Calculations with MACE-MPA-0 in MACE are used to locate the biaxial strain in the (001) plane at which the in-plane stress of K2FeCoSe4 (C2) reaches 0.388 GPa to within 0.070 GPa. Runs are limited to -2.4, -1.2, +1.2 and +2.4 %, and no intermediate settings are available.

At -2.4 %, the starting point, the result is -0.740 GPa. Physically, more stretching needs more tensile stress. As the value so far is too low, the next run was made with -1.2 %, which yields -0.365 GPa. A linear estimate from the last two results places the target near +1.2 %. We therefore run at +1.2 %, the closest available setting, and obtain 0.385 GPa. This lies within the tolerance, and the search is complete after three runs in total.